At which share of Cd replaced by Hg does the lattice parameter b of Cd4TeSeS2 (Amm2) equal 8.6253 Å, within 0.0006 Å? The question is answered by PBEsol calculations in VASP 6.6.1. Results may be obtained at 0, 25, 50, 75 and 100 %, but not at intermediate or other settings.

The initial run is made at 100 % and gives 8.6451 Å. At the limit of the range the value obtained was higher than required. The search therefore moves inward to 50 %, for which the calculation gives 8.6253 Å. As this is within the tolerance of the target value, no further runs were made. The search required two runs.